For ScAl3C3 (P6_3/mmc), the strain along [0001] under uniaxial stress is sought at which the volume per atom equals 11.66 Å³, with a tolerance of 0.01 Å³. The values are obtained from calculations with CHGNet 0.3.0 in the chgnet package. The set of permitted settings comprises -1, -0.5, 0, +0.5 and +1 % and nothing beyond these.

At 0 %, the first run produces a value of 11.73 Å³. The result so far is too high. The relation that stretching a crystal usually gives it more volume determines the side on which the search continues, and the calculation at -0.5 % yields 11.69 Å³.

Drawing a straight line through the two most recent runs gives an estimate of about -0.87 %. Of the available settings, -1 % lies nearest, and the run there gives 11.66 Å³. The target is thereby reached within the tolerance, and the search closes after three runs.